Screening crystals of space group I4/mmm for a target density

Among 17 crystals of space group I4/mmm, the aim is to find one with a density of 5.15 g/cm³, within 0.30 g/cm³. The density is calculated with r2SCAN in VASP, one candidate at a time. For each candidate the mean atomic mass is known in advance, as listed below.

| candidate | mean atomic mass (u) |
|---|---|
| Ba2FeF6 | 49 |
| Pb4TeSe2S | 143 |
| Hf3Nb2Se10 | 101 |
| SrSnBi2 | 156 |
| ZnPb2TeSe2 | 128 |
| VPd3 | 93 |
| As2SeO2 | 52 |
| Lu2CuO4 | 68 |
| Ti2Cu3 | 57 |
| Cs2CdCl4 | 74 |
| SrAl4 | 39 |
| HfTi5Cr2N8 | 40 |
| GaO | 43 |
| AlRh2 | 78 |
| SrCu2Ge2 | 72 |
| K3ScCl4F2 | 34 |
| Zr2GeO6 | 39 |

The choice among candidates rests on a trend seen earlier for crystals of space group I4/mmm. There, a higher density mostly accompanies a higher mean atomic mass. SrSnBi2 is calculated first. The result is 8.22 g/cm³. Since the result is too high, a candidate with a lower mean atomic mass is chosen. Hf3Nb2Se10 has a mean atomic mass of 101 u and gives 7.44 g/cm³. The value exceeds the target, so the search moves to a lower mean atomic mass. The next candidate, Lu2CuO4, has 68 u. It yields 9.60 g/cm³. For Lu2CuO4, the value moved the wrong way. The mean atomic mass alone does not determine the result. Further candidates are examined. Since the result is too high, a candidate with a lower mean atomic mass is chosen. K3ScCl4F2 has a mean atomic mass of 34 u and gives 1.56 g/cm³. A linear estimate based on the two most recent results suggests a mean atomic mass of about 49 u. The nearest remaining crystal is Ba2FeF6, whose mean atomic mass is 49 u. It gives 5.39 g/cm³. This crystal is therefore the one sought, and the search ends.